SiGe2C (Cm): steering its mean nearest-neighbour distance with the strain along [001] under uniaxial stress

The task is to find the strain along [001] under uniaxial stress at which SiGe2C (Cm) has a mean nearest-neighbour distance of 2.0724 Å, within 0.0007 Å. Calculations with PBEsol, run in GPAW, provide the answer. The available runs cover 0, +1.5, +3 and +4.5 % and nothing in between.

A first run at 0 % returns 2.0708 Å. The value so far is too low. Since stretching a crystal usually moves its atoms apart, the next setting to try is +1.5 %, which gives 2.0743 Å. The search ends without a match. The target, 2.0724 Å, falls between the results for 0 % and +1.5 %, two adjacent settings, yet both miss it by more than the tolerance. The nearest result is 2.0708 Å, from 0 %. Drawing a straight line between the two results puts the target at roughly +0.7 %.